The task is to determine the biaxial strain in the (001) plane that brings the minimum optical phonon frequency of Y2ZnRh (P4/mmm) to 85.69 cm⁻¹, allowing a deviation of 0.90 cm⁻¹. Each run is a PBE calculation in VASP 6.6.1. Consider only -3, -1.5, 0, +1.5 and +3 %, since runs at any other setting are not possible here.

The run at 0 % returns 91.04 cm⁻¹. Too high. To learn which way to move, a second run follows at +3 %, giving 79.27 cm⁻¹. A linear estimate based on the last two runs gives about +1.4 %. At +1.5 %, the nearest available setting, the result is 85.40 cm⁻¹. The value is accepted. In total, three runs were made.